This section describes a search over 9 crystals that contain germanium. The target is a Debye temperature of 375.28 K, with a tolerance of 4.00 K, and each Debye temperature is computed with Tersoff in LAMMPS, one candidate at a time.

For each candidate, the volume per atom from earlier calculations is listed here.

```
candidate  structure  volume per atom (Å³)
Si5Ge9           R3m                  21.7
Si5Ge7            Cm                  21.5
Si3Ge          P-4m2                  20.6
SiGe            Pmm2                  21.3
Si3Ge5          Amm2                  23.0
SiGe3          P-4m2                  21.9
SiGe11            Cm                  22.4
Si7Ge3           R3m                  20.8
SiGe        wurtzite                  21.3
```

In crystals that contain germanium, as earlier results show, the Debye temperature mostly decreases as the volume per atom becomes larger. This served as our guide in the search.

We start with Si5Ge9, which gives 427.31 K. The result is above the target. We therefore pick SiGe11, whose volume per atom is larger at 22.4 Å³, and obtain 392.28 K. Since the value is too high, the next choice is Si3Ge5, with a larger volume per atom of 23.0 Å³. Its result is 375.16 K. Since this crystal meets the target, we stop here.